# Strain along [11-20] under uniaxial stress needed for a given volume per atom of Mg2Zn3O5 (R-3m)

Which strain along [11-20] under uniaxial stress gives Mg2Zn3O5 (R-3m) a volume per atom of 9.91 Å³, within 0.01 Å³? Runs with PBE in VASP are used to find it. Runs are available only at -1, 0, +1 and +2 %.

Run one is at 0 % and gives 9.96 Å³.

So far the result is too high. Because stretching a crystal usually gives it more volume, the search moved to −1 %. That run gave 9.91 Å³. This value lies close enough to the target of 9.91 Å³. The search is complete.